Identification of a crystal with a specified formation energy among crystals that contain magnesium

The task was to find which of 16 crystals that contain magnesium has a formation energy of -1.24 eV/atom, within 0.10 eV/atom. The formation energy was calculated for one candidate at a time with PBE+D3(BJ) in VASP 6.6.1.

Values of mean nearest-neighbour distance for all candidates, taken from previous calculations, were as follows.

| candidate | structure | mean nearest-neighbour distance (Å) |
|---|---|---|
| MgCuPCl | R3m | 2.3654 |
| MgSiO3 | R-3 | 1.8170 |
| MgHgS10 | C2/m | 2.1555 |
| Mg6SbAsP2 | C2/m | 2.5886 |
| MgZnO2 | I4_1/amd | 2.1004 |
| Mg10GeBi | C2 | 3.0338 |
| MgZn2CdTe4 | P-4m2 | 2.6875 |
| NaMgF3 | cubic perovskite | 2.1168 |
| CaMgPBr | R3m | 2.7269 |
| Mg4Pb2I11Br | Pm | 2.9905 |
| MgCuPBr | R3m | 2.4401 |
| LiMgF3 | cubic perovskite | 2.0980 |
| MgZnSn2O4 | P4/nmm | 2.0701 |
| MgGeO2 | Amm2 | 1.9948 |
| MgZnO2 | P3m1 | 1.9795 |
| Mg2CdPb | F-43m | 3.1435 |

Earlier results for crystals that contain magnesium showed that those with a larger mean nearest-neighbour distance mostly had a higher formation energy. This trend was used to choose the next candidate. The search started with CaMgPBr, which gave -1.38 eV/atom. Since the value fell short of the target, Mg4Pb2I11Br was chosen for its larger mean nearest-neighbour distance of 2.9905 Å. The result was -1.23 eV/atom. This crystal fulfilled the target, -1.24 eV/atom, and the search ended after two runs.